I search for the biaxial strain in the (001) plane that gives KTaO3 (cubic perovskite) a birefringence of 0.019, within 0.001. The runs use PBEsol in VASP. The available runs cover -3.6, -2.4, -1.2 and 0 %, with nothing in between.

The first run, at -1.2 %, gives 0.010. That is too low, and one run does not tell me which way to go, so I make a second run at -3.6 %. It gives 0.027. A straight line through the last two runs reaches the target at about -2.5 %. The nearest setting available is -2.4 %, and it gives 0.019. That is within the tolerance, and the search stops here.